## Searching among crystals that contain yttrium for a given mean nearest-neighbour distance

The task is to find, among 13 crystals that contain yttrium, a crystal whose mean nearest-neighbour distance is 3.1972 Å to within 0.0400 Å. Each candidate is calculated in turn with LDA, using CP2K 2026.2. For each candidate we already know the mean atomic mass, as listed below.

| candidate | structure | mean atomic mass (u) |
|---|---|---|
| YSb | rock salt | 105 |
| YTi2AgO6 | I-42m | 39 |
| YAl2BiO6 | R32 | 45 |
| Y2GaInS6 | P-6m2 | 55 |
| Y2ScInN4 | P4mm | 49 |
| YScGaN3 | Cm | 41 |
| La2YCu3O6 | C2/m | 54 |
| LaYMgO4 | I4mm | 45 |
| Y2ScAg3O6 | C2/m | 54 |
| YSc4N5 | C2/m | 34 |
| YScAlN3 | I4mm | 34 |
| Y2O3 | P4_2/mcm | 45 |
| YIn3 | Cu3Au type | 108 |

For crystals that contain yttrium, earlier results suggest that a higher mean atomic mass mostly goes with a larger mean nearest-neighbour distance. This trend helps us decide which candidate to try next. Our first choice is Y2O3. Its mean nearest-neighbour distance is 2.2042 Å. Since we are below the target, the next candidate should have a higher mean atomic mass. We choose YSb, whose mean atomic mass is 105 u, and get 3.0279 Å. Too low. A crystal with a higher mean atomic mass should bring us closer, so we try YIn3 with 108 u, which gives 3.1906 Å. That makes this crystal the one sought, and no further candidates need to be checked.